Adjustment of share of Te replaced by S to reach the required mean nearest-neighbour distance of InSiTe3 (single layer)

Target: a mean nearest-neighbour distance of 2.46 Å for InSiTe3 (single layer), tolerance 0.02 Å. Variable: share of Te replaced by S. Calculations: PET-OMAD-S in UPET. The set of permitted settings is 0, 16.7, 66.7, 83.3 and 100 %. Runs outside this set are not possible.

The search starts at 83.3 %, which gives 2.28 Å. With the value too low and no direction yet known, the next setting is 16.7 %. Result: 2.46 Å. The result meets the target of 2.46 Å within tolerance. The search ends after two runs.